**Matching a wanted band gap within crystals that contain lanthanum**

Which of 14 crystals that contain lanthanum has a band gap of 3.486 eV, within 0.200 eV? The band gap is calculated with PBE in CP2K, one candidate at a time. The structures used here are those relaxed with PBEsol. Known mean atomic mass of the candidates:

```
candidate,mean atomic mass (u)
La3Ni2B2N3 (I4/mmm),59.8
LaTiGe2 (Cmcm),83.0
La2Sc2SiSn (I4mm),85.8
La2CuO4 (I4/mmm),57.9
La3Y3TaNbO14 (P1),53.7
La2VAlO6 (P4/mmm),45.2
LaNi2Si (R-3m),71.1
LaSO (Cmce),62.3
La3LuO6 (P3m1),68.8
LaCrO3 (cubic perovskite),47.8
La2MgTiO6 (R-3),44.6
LaScZnO4 (I4mm),44.7
KLaC2O6 (C2/m),29.8
La4HfTi3O14 (R-3m),50.1
```

The choice is guided by earlier results for crystals that contain lanthanum: where the mean atomic mass is higher, the band gap is mostly smaller.

For La2VAlO6, the first candidate, the band gap is 0.000 eV. Too low. Next is KLaC2O6, whose mean atomic mass is lower at 29.8 u, giving 4.352 eV. Too high, hence a higher mean atomic mass. La2MgTiO6, at 44.6 u, gives 3.358 eV. The result is within the tolerance, and this crystal is the one sought.